Biaxial strain in the (0001) plane as a handle on the mean nearest-neighbour distance of Ge3Sn3N8 (R3)

So, for Ge3Sn3N8 (R3), we're looking for the biaxial strain in the (0001) plane where the mean nearest-neighbour distance comes out at 1.912 Å, within 0.001 Å. Each run is a PBE calculation in VASP 6.6.1. Our options for the calculation are -0.8, 0, +0.8 and +1.6 %. Any answer has to be one of these.

The first run, at 0 %, gives 1.910 Å.

With the value too low, and given that stretching a crystal usually moves its atoms apart, the next setting to try is +0.8 %. It gives 1.915 Å. Here the target, 1.912 Å, is bracketed by 0 % and +0.8 %, and there is nothing available in between. Neither result is close enough. 0 % comes nearest, at 1.910 Å. Interpolating linearly, the target would sit at roughly +0.32 %.